**Memo: which of the crystals that contain vanadium meets the wanted static permittivity**

I am looking for a crystal among 8 crystals that contain vanadium whose static permittivity is 12.7, give or take 0.4. Each candidate is calculated separately with PBEsol in VASP. Earlier calculations give the minimum direct gap for each candidate, as follows.

```
candidate	structure	minimum direct gap (eV)
VTl3Se4	I-43m	1.5
YV2InO8	I-4	2.0
YVO4	I4_1/a	2.7
VGaO4	Cmcm	3.2
VInO4	I4_1/a	1.7
VInO4	Cmcm	3.1
YVO4	I4_1/amd	2.9
VInO4	I4_1/amd	2.5
```

Earlier results for crystals that contain vanadium show that those with a larger minimum direct gap mostly have a lower static permittivity. This relation guides the choice among the candidates.

First run: VInO4 (Cmcm), giving 9.2. The value lies below the target, which points to a smaller minimum direct gap. The next candidate is YVO4 (I4_1/a), with 2.7 eV, and it yields 16.4. The straight line through the last two results meets the target near a minimum direct gap of 2.9 eV, so I ran YVO4 (I4_1/amd), whose minimum direct gap of 2.9 eV is the closest left. It gives 11.5. I am closing this search without a match after three runs. To reach 12.7, the results and the search rule put the required minimum direct gap between 2.7 eV and 2.9 eV, and I have no untried candidate in that interval. The nearest result came from YVO4 (I4_1/amd), with 11.5.